### Working out the pressure needed for a given lattice parameter b in FeNi2Ir (Pmm2)

We wanted to find the pressure at which FeNi2Ir (Pmm2) had a lattice parameter b of 3.6267 Å, give or take 0.0030 Å. For that we ran PBE in Quantum ESPRESSO 7.5. Only the settings 0, 3, 6 and 12 GPa are admissible for the calculations.

Our first try was at 3 GPa, which came out at 3.6665 Å. Since pressure usually shortens the lattice parameters, and our value was too high, we went to 12 GPa next. It came out at 3.6256 Å. This was close enough to 3.6267 Å, so no further runs were needed. For exactly 3.6267 Å, interpolating between the runs gave a setting of about 11.76 GPa.